## Search among crystals of space group R3c for a set shear modulus

Which of 13 crystals of space group R3c has a shear modulus of 64 GPa, to within 2 GPa? Each candidate is calculated in turn with SevenNet-l3i5 in SevenNet 0.13.0. Previously calculated values of the volume per atom are as follows for each candidate.

| candidate | volume per atom (Å³) |
|---|---|
| AlGaO3 | 9.38 |
| LiTaO3 | 10.91 |
| InFeO3 | 11.79 |
| ScInO3 | 12.60 |
| YTiO3 | 12.22 |
| PbGeO3 | 11.83 |
| NiSnO3 | 11.41 |
| ScAlO3 | 10.05 |
| YGaO3 | 11.78 |
| ZrNiO3 | 11.72 |
| ZrZnO3 | 12.19 |
| RuBiO3 | 12.80 |
| Au3AsSe3 | 24.72 |

In earlier results for crystals of space group R3c, those with a larger volume per atom have mostly had a lower shear modulus. This trend, which holds for crystals of space group R3c, is used to guide the choice.

The first candidate is NiSnO3, with a shear modulus of 68 GPa. This is too high, so a crystal with a larger volume per atom is tried next: ZrZnO3, whose volume per atom is 12.19 Å³. It gives 58 GPa. Too low, so ZrNiO3 is chosen next for its smaller volume per atom of 11.72 Å³. Its result is 63 GPa. This is the crystal being sought, so the search ends here.